# The pressure at which Si2SnC (Pmm2) attains a chosen lattice parameter c

We next determine the pressure that gives Si2SnC (Pmm2) a lattice parameter c of 5.36 Å, within 0.01 Å, through a series of optB88-vdW calculations in VASP. Runs are available at 0, 2.5, 5 and 10 GPa and at no other settings.

The first run, at 0 GPa, gives 5.55 Å.

The value so far is too high. Since pressure usually shortens the lattice parameters, the next run moved to 5 GPa, which gave 5.45 Å.

From a straight line through the last pair of results, the target should be reached near 9.5 GPa. The nearest setting available to us is 10 GPa, and it yields 5.36 Å.

That result lies within the tolerance, and no further runs were needed. The search took three runs in total.